**Finding the biaxial strain in the (001) plane at which CuPd (CsCl type) reaches a target in-plane stress**

Calculations with PBEsol in the unnamed code are used to find the biaxial strain in the (001) plane at which the in-plane stress of CuPd (CsCl type) equals −1.52 GPa to within 0.20 GPa. Within this work, runs are possible at -2.4, -1.2, +1.2 and +2.4 % and at no other settings.

With +1.2 % as the first setting, the result is 1.19 GPa.

It is known that more stretching needs more tensile stress. With the present value too high, the next run therefore uses −1.2 %, which yields −0.94 GPa.

Linear estimation from the last two runs gives about −1.9 %. Of the available settings, −2.4 % lies nearest, and it yields −1.49 GPa.

The tolerance is satisfied at this point, which concludes the search.